The question here is which biaxial strain in the (100) plane gives CdZnS2 (Ima2) a volume per atom of 21.67 Å³, within 0.05 Å³. I calculated it with r2SCAN in VASP. I have -4.5, -3, -1.5 and 0 % to choose from when setting up runs, and nothing in between.

I started at 0 %, which gives 22.37 Å³. The result so far is too high. Since stretching a crystal usually gives it more volume, I moved to -1.5 %, which gives 22.03 Å³. A straight line through the last two runs reaches the target at about -3.1 %. The nearest setting available is -3 %, which gives 21.69 Å³. This meets the target of 21.67 Å³ within the tolerance, and I stopped after three runs.